Finding the pressure that gives CoNi2RuSi8 (P2/m) a chosen lattice parameter a

The question here is which pressure brings the lattice parameter a of CoNi2RuSi8 (P2/m) to 6.726 Å within 0.006 Å. It is answered with PET-OMat-S calculations in UPET. The choice is limited to 0, 2.5, 5 and 7.5 GPa, because runs were possible only at these settings.

The search begins at 0 GPa, and the result there is 6.743 Å. Up to this point the value was too high. It is known that pressure usually shortens the lattice parameters, so the search moved to 5 GPa and obtained 6.684 Å.

A straight line through the last two runs reaches the target at about 1.4 GPa. The nearest available setting is 2.5 GPa, which gives 6.712 Å. No available setting meets the target. The results for 0 GPa and 2.5 GPa enclose 6.726 Å, yet both lie outside the tolerance. Of these, 2.5 GPa comes closest with 6.712 Å. Interpolating in a straight line gives about 1.4 GPa for the setting that would match.